The aim is to find the thickness of a film with (100) faces at which the surface energy of ZnAlNO (Pca2_1) equals 1.641 J/m² to within 0.010 J/m². Calculations were performed with r2SCAN+D3(BJ)-ATM in the unnamed code. Within this data set, the setting takes the values 5.5, 8.2, 11 and 13.7 Å only.

The search starts at 8.2 Å, with a result of 1.871 J/m². The value is too high. To determine the direction of change, a second run at 11 Å was made, which gives 1.894 J/m². Since the last step increased the deviation from the target, 5.5 Å, on the other side, was tried next. It yields 1.643 J/m². The deviation from the target of 1.641 J/m² is within the tolerance, and the search ends after three runs.